The question is which of 10 films with (11-20) faces that contain phosphorus has an ionisation energy of 6.068 eV, within 0.040 eV. We calculate the ionisation energy for one candidate at a time, with HSEsol in VASP 6.6.1. Structural relaxation was done beforehand, with PBE.

The table below lists the band gap of each candidate, known from earlier calculations.

| candidate | crystal structure | film | band gap (eV) |
|---|---|---|---|
| Al2AsP(11-20) | P3m1 | 7.9 Å | 2.47 |
| Ga4SbAsP2(11-20) | – | 8 Å, As at the surface | 1.81 |
| Al3As2P(11-20) | P3m1 | 10.0 Å | 1.48 |
| AlIn2As2P(11-20) | P3m1 | 8.4 Å | 1.86 |
| AlGaPN(11-20) | R3m | 3.5 Å | 3.37 |
| Al2PN(11-20) | P3m1 | 3.5 Å | 3.52 |
| AlInSbP(11-20) | P3m1 | 8.6 Å | 1.83 |
| Al2InP3(11-20) | P3m1 | 8.0 Å | 2.09 |
| In2AsP(11-20) | R3m | 8.6 Å | 1.60 |
| BaYbPBr(11-20) | R3m | 6.7 Å | 1.28 |

To guide the choice, we rely on a trend seen in earlier results for films with (11-20) faces that contain phosphorus: where the band gap is larger, the ionisation energy is mostly higher as well.

The first candidate is Al2AsP(11-20). Its ionisation energy comes out as 6.158 eV. The value exceeds the target. A candidate with a smaller band gap is Al2InP3(11-20) (2.09 eV), and its result is 6.083 eV. This value matches the target of 6.068 eV, so the crystal is the one sought, and we stop here.